Finding the pressure at which NiAs (NiAs type) reaches a target lattice parameter a

The question is at which pressure the lattice parameter a of NiAs (NiAs type) reaches 3.51 Å, within 0.01 Å. We answer it with PBEsol calculations in GPAW 26.7.0. The settings we can actually compute are 0, 5, 10 and 15 GPa, and no others.

Run one, at 5 GPa: 3.57 Å.

The current value is too high, and pressure usually shortens the lattice parameters. So the next run uses 10 GPa. The result is 3.54 Å.

A linear estimate through the last two runs points to about 15.0 GPa. We run the nearest setting, 15 GPa, and obtain 3.51 Å.

This is close enough to 3.51 Å, within the tolerance. The search ends after three runs.